At which biaxial strain in the (001) plane does the minimum direct gap of SiGe (Pmm2) reach 0.369 eV, within 0.020 eV? This is answered here by calculations with PBE in GPAW. For reference, the available settings are 0, +0.8, +1.6 and +2.4 %, and no others.

We begin at 0 %, which gives 0.690 eV. A value above the target at the outermost setting leaves settings on one side only. The next, +1.6 %, yields 0.471 eV. From the last two runs, a linear estimate gives roughly +2.35 %. The next run is at +2.4 %, the nearest available setting, with a result of 0.369 eV. With this, the target of 0.369 eV is reached within the tolerance, and no further runs are needed.